Sought: a crystal among 12 crystals that contain titanium whose density is 5.5 g/cm³, within 0.2 g/cm³. The density is obtained with PBEsol in VASP, for one candidate at a time. The mean atomic mass of each candidate is already known and is listed below.

\begin{tabular}{lr}
\hline
candidate & mean atomic mass (u) \\
\hline
ZrTi7N8 (P2/m) & 33.65 \\
TiNb4N5 (Immm) & 48.95 \\
Li2TiPbSe4 (Pmm2) & 73.10 \\
Ti2Pt2SiGe (P-4m2) & 97.77 \\
TiTa (Cmmm) & 114.41 \\
BaCaTi2O6 (Pmm2) & 36.91 \\
HfTiSi2 (R-3m) & 70.63 \\
Ca2TiMnO6 (P4/mmm) & 27.90 \\
TiMo3C4 (C2/m) & 47.97 \\
Ca2TiTaO6 (P4/mmm) & 40.50 \\
Ti5Al10Co (P4mm) & 35.51 \\
TiSi2 (I4/mmm) & 34.68 \\
\hline
\end{tabular}

For crystals that contain titanium, earlier results indicate that the mean atomic mass and the density mostly rise together. Candidates were therefore chosen on this basis.

First, HfTiSi2 is calculated, giving a density of 6.8 g/cm³. The last value lies above the target. Moving to a lower mean atomic mass, TiNb4N5 (48.95 u) is calculated, and 7.9 g/cm³ is obtained. Against expectation, TiNb4N5 gives a value further from the target. The mean atomic mass thus does not account for everything, and further candidates are calculated. With the result too high, Ca2TiMnO6 is taken next, as its mean atomic mass of 27.90 u is lower. It gives 4.3 g/cm³. A straight line through the last two results puts the target at a mean atomic mass of about 34.92 u. Of the remaining candidates, TiSi2 comes closest with 34.68 u, and it gives 4.1 g/cm³. With TiSi2, the search moves away from the target, contrary to the rule of thumb. The mean atomic mass is therefore not decisive on its own. The search is continued. Since the value is too low, a candidate with a higher mean atomic mass is chosen. Ca2TiTaO6 (40.50 u) gives 5.6 g/cm³. The target of 5.5 g/cm³ is matched within the tolerance by this crystal, and the search was closed after five runs.